Goal: find the strain along [0001] under uniaxial stress at which the density of Mg2TiSiO6 (R3) reaches 3.72 g/cm³, within 0.01 g/cm³. Calculated with rigid-ion Morse in LAMMPS. The available settings are -3.6, -2.4, -1.2 and 0 %. Nothing in between can be run.

Run 1, at -3.6 %, gives 3.79 g/cm³. Value too high at this point. Stretching a crystal usually lowers its density, so we try -1.2 % next. The run gives 3.73 g/cm³. This meets the target of 3.72 g/cm³. Done after two runs.